Using vdW-DF2 in SIESTA, runs at several settings of thickness of a film with (10-10) faces are made until the minimum direct gap of CdS (wurtzite) lies within 0.020 eV of 1.665 eV. All structures come from an earlier relaxation with PBE, a different method. Runs can be done only at 7.3, 10.9, 14.5 and 18.1 Å.

The first run, at 18.1 Å, gives 1.335 eV.

Result of the first run: too low, at an extreme setting. That leaves the settings on one side only. Next: 10.9 Å, which gives 1.490 eV.

Right direction, too short a step: 7.3 Å is tried next and gives 1.665 eV.

The search therefore ends here, after three runs, with a result close enough to 1.665 eV.